### Which pressure gives the target density in NaZnHCl2 (Pmmm)

At which pressure does the density of NaZnHCl2 (Pmmm) reach 3.5 g/cm³, to within 0.1 g/cm³? Calculations with PBEsol in VASP 6.6.1 answer this. The available settings are 0, 5, 10, 15 and 20 GPa, and no others.

At 0 GPa, the first calculation gives 3.2 g/cm³. So far the result is too low. It is known that pressure raises the density. The search therefore moves to 10 GPa, which gives 3.7 g/cm³. The last two runs, joined by a straight line, point to about 6.0 GPa. The run is made at 5 GPa, the nearest setting, and gives 3.5 g/cm³. The result is within the tolerance. The search is complete after three runs.